**Screening single layers for a target electron affinity**

Which of these 16 single layers has an electron affinity of 2.850 eV, within 0.100 eV? The electron affinity is calculated with PBEsol in Quantum ESPRESSO 7.5, one candidate at a time. Each crystal structure had first been relaxed with PBE, and these calculations build on that.

From earlier calculations, the candidates have the following values of band gap.

```
candidate   band gap (eV)
TaIBrO              0.876
BrO3                0.922
SnPbCl4             2.402
GeC                 2.044
In2TeS              1.291
TiS2                0.665
MoSe2               1.452
Ge2AsP              1.453
Hf6TeSe10S          0.490
NbIBrO              0.866
Mo3Se2S4            1.588
MoS2                1.665
VIBrO               0.521
ZrSnS4              0.233
WMoTe2S2            1.271
TiSe2               0.520
```

In earlier results for single layers, the ones with a larger band gap mostly had a smaller electron affinity. This serves as a guide for the search.

1. A first calculation for In2TeS yields an electron affinity of 4.451 eV.
2. That is too high, so the next candidate has a larger band gap: GeC, with 2.044 eV. It gives 2.895 eV.

This is the crystal that was being looked for, so the search ends here.